Target effective hole mass: 2.079 mₑ, within 0.080 mₑ. Candidates: 13 crystals that contain bismuth. Calculated one by one, PBEsol, Quantum ESPRESSO 7.5.

Below is the band gap for every candidate, taken from earlier calculations.

```json
[
  {"candidate": "Ba2TaBiO6 (Fm-3m)", "band gap (eV)": 2.61},
  {"candidate": "Cs2AgBiBr6 (Fm-3m)", "band gap (eV)": 1.10},
  {"candidate": "Sc3BiN4 (C2/m)", "band gap (eV)": 0.59},
  {"candidate": "Ca2Pb2BiSbS (I4mm)", "band gap (eV)": 0.62},
  {"candidate": "CaMg2Bi2 (P-3m1)", "band gap (eV)": 0.49},
  {"candidate": "WBi2O6 (Aea2)", "band gap (eV)": 1.96},
  {"candidate": "CaMg2BiAs (P3m1)", "band gap (eV)": 0.54},
  {"candidate": "TiCoBi (half-Heusler)", "band gap (eV)": 0.94},
  {"candidate": "TaSn2BiO6 (R-3)", "band gap (eV)": 1.91},
  {"candidate": "Li2TaBiO6 (R3)", "band gap (eV)": 1.59},
  {"candidate": "Cs2AgBiIBr5 (I4mm)", "band gap (eV)": 0.96},
  {"candidate": "B6Bi (R-3m)", "band gap (eV)": 0.76},
  {"candidate": "Ag2Bi2TeSCl4 (Amm2)", "band gap (eV)": 1.35}
]
```

For crystals that contain bismuth, a larger band gap mostly goes with a larger effective hole mass. That is from earlier results. We use it to pick the next candidate. B6Bi first. Result: 0.477 mₑ. Too low a result points to a larger band gap, and Li2TaBiO6, at 1.59 eV, is calculated next, yielding 2.062 mₑ. This is the crystal we were looking for. The search ends.